The aim is the biaxial strain in the (0001) plane at which the minimum direct gap of Sc2AlGaO6 (R3) comes to 4.95 eV, within 0.04 eV. The runs use PBEsol in Quantum ESPRESSO 7.5. No setting other than -1.2, 0, +1.2 and +2.4 % can be run.

Run one, at 0 %: 4.79 eV. This is too low, and a single run does not show which way to go. A second run at +2.4 % gives 4.22 eV. A straight line through the two latest results meets the target near -0.7 %, so the next run uses -1.2 % and gives 4.97 eV. The value falls within the tolerance, and no further runs are needed.

The table gives every run from this text, in order of execution.

| strain (%) | minimum direct gap (eV) |
|---|---|
| 0 | 4.79 |
| 2.4 | 4.22 |
| -1.2 | 4.97 |